We look for a Young's modulus of 240.3 GPa, within 10.0 GPa, among 12 crystals of space group Pm. Each candidate gets its own MACE-MPA-0 calculation in MACE.

The mean nearest-neighbour distance of every candidate has been calculated before. These values appear in the table.

| candidate | mean nearest-neighbour distance (Å) |
|---|---|
| MgCdHg2Te3S | 2.71 |
| AlGa2BP3N | 1.99 |
| Ni2PdPtSi2Ge2 | 2.37 |
| TaNbVN3 | 2.15 |
| Zr4W3MoSi8 | 2.49 |
| Ta2Nb4C3N3 | 2.24 |
| Sc4GaIn3N8 | 2.24 |
| Mn2Rh2Pb3Sb | 2.71 |
| Ni3PdPt4Si8 | 2.36 |
| SrHfZnCd3Sb4 | 2.92 |
| ZrNb3C2N2 | 2.23 |
| LuYAl2O6 | 1.94 |

Among crystals of space group Pm, those with a larger mean nearest-neighbour distance mostly have a lower Young's modulus. We use this trend to choose the next candidate.

First comes Ni2PdPtSi2Ge2. The calculated Young's modulus is 151.0 GPa.

The value falls short. A smaller mean nearest-neighbour distance should help, so TaNbVN3 (2.15 Å) is next. It gives 346.0 GPa.

This is too high. The next candidate should have a larger mean nearest-neighbour distance. Ni3PdPt4Si8, at 2.36 Å, gives 184.8 GPa.

This is too low. The next candidate should have a smaller mean nearest-neighbour distance. ZrNb3C2N2, at 2.23 Å, gives 238.2 GPa.

Its result lies within the tolerance of the target value, 240.3 GPa. This crystal is the one sought.